### Choice of a crystal with a prescribed density from crystals that contain zirconium

This section looks among 11 crystals that contain zirconium for one whose density lies within 0.300 g/cm³ of 1.726 g/cm³. Each candidate was calculated in turn with PBE in Quantum ESPRESSO.

The candidates and their known mean atomic masses are as follows.

```
candidate     structure  mean atomic mass (u)
ScZrTiTaO8          I-4                 41.08
ZrHf               C2/m                134.86
Zr2HfAl3Ni3        Amm2                 68.66
Zr3Al        Cu3Au type                 75.16
ZrAl4C4           P-3m1                 27.47
Rb2ZrCl6          Fm-3m                 52.76
ZrHfVN3           P-3m1                 60.45
ScZr2Al         Heusler                 63.60
Zr4Si3Ge           P2/m                 65.22
Zr4Fe3Mo5          C2/m                 84.35
ZrTi3O8            P3m1                 30.23
```

In earlier results for crystals that contain zirconium, those with a higher mean atomic mass mostly had a higher density. I relied on this when choosing the next candidate.

1. I began with Rb2ZrCl6, which gave 2.759 g/cm³.
2. With the result too high, a lower mean atomic mass was called for, and ZrTi3O8 (30.23 u) came next, giving 1.917 g/cm³.

Its value matches the target of 1.726 g/cm³ within the tolerance, so this is the crystal I was looking for.